## Finding the biaxial strain in the (110) plane that gives SmGa2Pd2 (I4/mmm) the wanted in-plane stress

Using VASP 6.6.1 with LDA, I searched for the biaxial strain in the (110) plane at which the in-plane stress of SmGa2Pd2 (I4/mmm) comes to 3.3 GPa, within 0.3 GPa. Calculations were possible at -2, -1, +1 and +2 %, and at no other settings.

Starting point -2 %, result -2.4 GPa. The value so far is too low. Since more stretching needs more tensile stress, the next run goes to -1 %, which gives -1.3 GPa. Drawing a straight line through the last two results puts the target near +3.2 %. I ran the nearest setting, +2 %, and got 3.3 GPa. This one is inside the tolerance, and the search ends with three runs.